We look for the share of Ni replaced by Li at which NiH (rock salt) has a bulk modulus of 224 GPa, within 9 GPa. All runs use PBEsol in Quantum ESPRESSO. Calculations can be run at 0, 25, 50 and 100 % and at no other settings.

Run 1 at 50 % gives 120 GPa. This is too low, and one run does not show which way to go, so a second run follows at 25 %. It gives 173 GPa. A straight line through the last two results meets the target at about 1 %, so we run at the nearest available setting, 0 %, and get 226 GPa. This is within tolerance of the target, so the search ends.